Exercise: the share of N replaced by C that gives Li2MnN2 (P-3m1) a chosen distance to the site's neighbours

Exercise: at which share of N replaced by C does the distance to the site's neighbours of Li2MnN2 (P-3m1) reach 1.9887 Å, within 0.0004 Å? Calculations with PET-OMat-S+D3(BJ) in UPET answer this. Runs are possible only at 0, 4.17, 6.25 and 12.5 %.

Run 1, at 0 %, gives 1.9763 Å. The first run, at an end of the range, falls short, so the remaining candidates all lie on one side of it. The next, 4.17 %, yields 1.9878 Å.

Not far enough yet. The next run, further along at 6.25 %, gives 1.9897 Å. No setting meets the tolerance. The target 1.9887 Å lies between the results for the neighbours 4.17 % and 6.25 %, but neither is close enough. The nearer is 4.17 %, with 1.9878 Å, and a straight line between the two reaches 1.9887 Å at about 5.2 %.

For reference, all runs of this exercise are tabulated below in the order performed.

| share replaced (%) | mean distance to neighbours (Å) |
|---|---|
| 0 | 1.9763 |
| 4.17 | 1.9878 |
| 6.25 | 1.9897 |